To find the share of Se replaced by S at which the volume per atom of HgSe (wurtzite) comes to 27.2 Å³ within 0.2 Å³, we ran LDA calculations in CP2K. Runs were only possible at 0, 25, 50, 75 and 100 %.

The search began at 0 %. The result was 28.1 Å³. After the first run at the end of the range gave too high a value, the only settings left were on one side of it. We ran 50 % next. The result was 26.4 Å³. The last two runs, joined by a straight line, pointed to about 26 %. The next run was at 25 %, the nearest available setting, and gave 27.3 Å³. With that, the target was met and the search was closed.